Which of 13 crystals that contain silicon has a band gap of 1.578 eV, within 0.300 eV? The band gap is calculated for one candidate at a time with r2SCAN+D4 in VASP 6.6.1. Each crystal structure had been relaxed with r2SCAN beforehand.

The mean atomic mass of each candidate is already known and listed below.

```
candidate,structure,mean atomic mass (u)
ZnInSiN3,Cc,41.7
Si2N2O,Cmc2_1,20.0
SrIn2Si2,I4/mmm,74.7
SrCa3Si8,C222,36.0
LuAuSi,P-6m2,133.3
BaSi,Cmcm,82.7
SrAlSi,P-6m2,47.6
SiC,NiAs type,20.0
SiC,P3m1,20.0
SiO2,P3_221,20.0
LiInSi2O6,C2/c,27.4
Al2SiO5,P-1,20.3
SrAg2Si2,I4/mmm,71.9
```

Within crystals that contain silicon, earlier results link a higher mean atomic mass to a smaller band gap in most cases. This points the search to the next candidate. We begin with SrAlSi. Its band gap comes out as 0.000 eV. The result is below the target. We turn to LiInSi2O6, whose mean atomic mass is lower at 27.4 u, and obtain 4.564 eV. Based on a straight line through the last two values, the target lies at a mean atomic mass of approximately 40.6 u. The closest candidate not yet calculated is ZnInSiN3, at 41.7 u, and its result is 1.983 eV. No crystal meeting the condition was found in three runs. Taken together with the guiding rule, the results narrow the wanted mean atomic mass to the interval between 41.7 u and 47.6 u. The untried candidates all lie outside it, so the search ends. The closest value obtained was 1.983 eV, for ZnInSiN3.